The target is a longitudinal speed of sound of 4.777 km/s ± 0.090 km/s. Among 11 crystals that contain silver, candidates are calculated one by one using CHGNet 0.3.0 (the chgnet package).

The following table lists the known mean atomic mass of each candidate.

\begin{tabular}{lrr}
\hline
candidate & structure & mean atomic mass (u) \\
\hline
MgAg3 & Cu3Au type & 87 \\
Ag3Au & Cu3Au type & 130 \\
ScAg & CsCl type & 76 \\
AgSn2SbO6 & R3 & 56 \\
CdAg & WC type & 110 \\
Hf2AgSbO6 & R3 & 68 \\
TiAg2MoO6 & P4/mmm & 46 \\
Ag3Hg & Cu3Au type & 131 \\
AlCoAgO3 & Imm2 & 40 \\
ZnAg3 & Cu3Au type & 97 \\
NaTiAgWO6 & R3 & 46 \\
\hline
\end{tabular}

Among crystals that contain silver, previous calculations indicate that those with a higher mean atomic mass mostly have a lower longitudinal speed of sound, which is used to select the next candidate. The search starts with AgSn2SbO6: 4.204 km/s. The result is too low. Next is a crystal with a lower mean atomic mass: AlCoAgO3, with 40 u. It gives 4.843 km/s. As this result lies within tolerance of the target value, this crystal is the one sought.